We screen 12 crystals of space group Pmmm for a density of 4.87 g/cm³, within 0.30 g/cm³, calculating one candidate after another with PBE in VASP 6.6.1. Each candidate's mean atomic mass is already available, as listed below.

```
candidate   mean atomic mass (u)
ZrTeO4F2                    40.1
SrFeSO                      47.9
Al4CoNi2Cu                  43.5
Zr5Nb                       91.5
Si2SnCO8                    26.2
CoAgW2                     133.6
Fe2Co3Ni3                   58.1
LiMnFeNi                    44.1
HfTiSiGe                    81.8
Rb3NaH4                     35.4
Ta2ZnSi                    113.8
Ce4Cu2AgAu                 124.1
```

Among crystals of space group Pmmm, a higher mean atomic mass has mostly gone with a higher density in earlier results. The search uses this as a guide.

The first candidate is Al4CoNi2Cu, with a density of 5.89 g/cm³.

This is too high, so a crystal with a lower mean atomic mass is next: Si2SnCO8, at 26.2 u. It gives 5.03 g/cm³.

The search ends with Si2SnCO8, whose value of 5.03 g/cm³ meets the target, after two runs.